## A search through crystals of space group Cm for a specific effective electron mass

To find which of 11 crystals of space group Cm has an effective electron mass of 0.552 mₑ within 0.020 mₑ, I calculated the effective electron mass for one candidate at a time with PBE in the unnamed code. The minimum direct gap of every candidate is available from previous calculations, listed below.

\begin{tabular}{lr}
\hline
candidate & minimum direct gap (eV) \\
\hline
Sc2Al3BN6 & 2.9 \\
GaAlAs2 & 0.8 \\
ScAl3Ga2N6 & 3.0 \\
Ca2ZnCdO4 & 1.6 \\
Na4SiGeO6 & 3.6 \\
Sn4Se5S3 & 0.4 \\
HfGe2SnO8 & 2.5 \\
AlGaInN3 & 1.0 \\
YGa2InN4 & 0.8 \\
Al5Sb2As2P & 1.2 \\
GaIn5P6 & 0.5 \\
\hline
\end{tabular}

Among crystals of space group Cm, a larger minimum direct gap has mostly gone together with a larger effective electron mass in earlier results, and we can use that to pick candidates. Starting with Sc2Al3BN6, the result is 0.807 mₑ. Too high. A smaller minimum direct gap should help, so Ca2ZnCdO4 is next, with a minimum direct gap of 1.6 eV, and it gives 0.320 mₑ. The linear estimate through the last two runs is a minimum direct gap near 2.2 eV. The best match left is HfGe2SnO8, with 2.5 eV, giving 0.342 mₑ. Here is where things stand after three runs: no match. The rule we searched by, together with what the runs gave, puts the minimum direct gap of the wanted crystal somewhere from 2.5 eV to 2.9 eV. None of the remaining untried candidates sits in that range. Of everything computed, HfGe2SnO8 came nearest, with 0.342 mₑ.